Question: which share of S replaced by Se gives SrS (rock salt) a mean nearest-neighbour distance of 3.0477 Å, to within 0.0060 Å? Runs with UPET at the PET-OMAD-S level settle it. The possible settings are 0, 25, 50, 75 and 100 %, and no others.

The first run, at 75 %, gives 3.0711 Å. The value is too high. With only one point, the direction is unclear, so we try 50 %, which gives 3.0446 Å. The target, 3.0477 Å, is met within tolerance, and the search ends. Interpolation between the runs gives about 52.9 % for exactly 3.0477 Å.